Which of the crystals that contain iron has the required degree of spin polarisation near the Fermi level?

We are given 8 crystals that contain iron and wish to find one whose degree of spin polarisation near the Fermi level lies within 1.00 % of 37.42 %. The degree of spin polarisation near the Fermi level is computed for a single candidate at a time, with AM05 in Quantum ESPRESSO. For each candidate the mean nearest-neighbour distance has been calculated before, and the values are listed in the table.

```
candidate	mean nearest-neighbour distance (Å)
FePt (R-3m)	2.655
FePt3 (Cu3Au type)	2.721
FeNi2Pt (P-3m1)	2.482
AlFe (CsCl type)	2.459
FePd3 (Cu3Au type)	2.707
FeW3 (Fm-3m)	2.663
FeCo3 (Cu3Au type)	2.463
FeCoNi2 (P-3m1)	2.450
```

We are guided by earlier results for crystals that contain iron: within this group, a larger mean nearest-neighbour distance mostly goes with a lower degree of spin polarisation near the Fermi level.

1. We begin with FePd3, and its degree of spin polarisation near the Fermi level is found to be 48.36 %.
2. To bring the value down, we move to FePt3, whose mean nearest-neighbour distance of 2.721 Å is larger. Its result is 38.02 %.

This is the crystal we were looking for, so the search ends here.